## InAsO4 (Cmmm): maximum zone-centre phonon frequency without LO shift against pressure

Task: find the pressure at which the maximum zone-centre phonon frequency without LO shift of InAsO4 (Cmmm) reaches 802.21 cm⁻¹, within 3.00 cm⁻¹. Calculations with PBEsol in VASP 6.6.1. Runs are available only at 0, 2.5, 5 and 10 GPa.

At 0 GPa: 769.59 cm⁻¹. Result of the first run is below the target. That run already sat at the limit of the range, so the search can only move one way. 5 GPa gives 802.54 cm⁻¹. The result is close enough to 802.21 cm⁻¹. Search ends. By interpolation, 802.21 cm⁻¹ falls at roughly 4.95 GPa.